**The Young's modulus across crystals that contain vanadium and the choice of a candidate**

Which of 11 crystals that contain vanadium has a Young's modulus of 121.5 GPa, to within 10.0 GPa? To answer this, the Young's modulus is calculated candidate by candidate with PET-MAD-S 1.6, using UPET 0.3.1.

Values of the formation energy from earlier calculations are available for all candidates and are listed below.

| candidate | formation energy (eV/atom) |
|---|---|
| Zr4VC5 (R-3m) | -0.905 |
| TiVSi4 (C2/m) | -0.431 |
| NbVC (I-4m2) | -0.430 |
| ZrTaV4 (F-43m) | -0.014 |
| TaVAl6 (P4/mmm) | -0.351 |
| TaV2C3 (Immm) | -0.623 |
| Nb5VSn2 (P-4m2) | -0.178 |
| V2Al (I4/mmm) | -0.202 |
| TiVSi4 (Amm2) | -0.430 |
| Sc2VN3 (P-3m1) | -1.880 |
| VWSi2 (Pmmm) | -0.053 |

Earlier results for crystals that contain vanadium show that those with a higher formation energy mostly have a lower Young's modulus, and this guides the choice of the next candidate.

The calculation for TiVSi4 (Amm2), the first candidate, yields 239.7 GPa.

This is too high, so the next candidate should have a higher formation energy. We choose ZrTaV4, whose formation energy is -0.014 eV/atom, and obtain 116.7 GPa.

With this value inside the tolerance, the crystal sought has been found, and the search ends after two runs.